For SiC (zinc blende), a lattice thermal conductivity at 300 K of 519 W/(m K) is targeted, with a tolerance of 9 W/(m K). The pressure is varied, and each setting is calculated with PBEsol in Quantum ESPRESSO 7.5. Only the settings 0, 5, 10 and 15 GPa are accessible in the calculations.

The initial setting is 0 GPa. It gives 462 W/(m K). The first run was made at an extreme setting. Its result was too low. This left only the settings on one side as candidates. The next choice was 5 GPa, which gave 521 W/(m K).

With 521 W/(m K) at 5 GPa, the target is reached. This took two runs. The setting for exactly 519 W/(m K), interpolated between the runs, is about 4.83 GPa.